**Which of the crystals of space group P4/mmm that contain iridium came closest to the wanted maximum zone-centre phonon frequency without LO shift**

Which of 10 crystals of space group P4/mmm that contain iridium had a maximum zone-centre phonon frequency without LO shift of 207.7 cm⁻¹, within 8.0 cm⁻¹? To find out, we calculated the maximum zone-centre phonon frequency without LO shift of one candidate at a time, using PBE in VASP. The mean atomic mass of each candidate was known beforehand and is listed below.

| candidate | mean atomic mass (u) |
|---|---|
| Al2PtIr | 110 |
| Co2NiIr | 92 |
| TiAlIr2 | 115 |
| CuIr | 128 |
| Ga2Ir | 111 |
| RhIr | 148 |
| Al2CoIr | 76 |
| IrW | 188 |
| TaCo2Ir | 123 |
| IrRuSi2 | 87 |

We used a trend seen in earlier results for crystals of space group P4/mmm that contain iridium: those with a higher mean atomic mass mostly had a lower maximum zone-centre phonon frequency without LO shift. This guided which candidate we picked.

We began with IrRuSi2 and obtained a maximum zone-centre phonon frequency without LO shift of 403.2 cm⁻¹. The result was above the target. We therefore picked RhIr, with a higher mean atomic mass of 148 u, and got 205.7 cm⁻¹. Its result fell within the tolerance of the target, and we ended the search after two runs.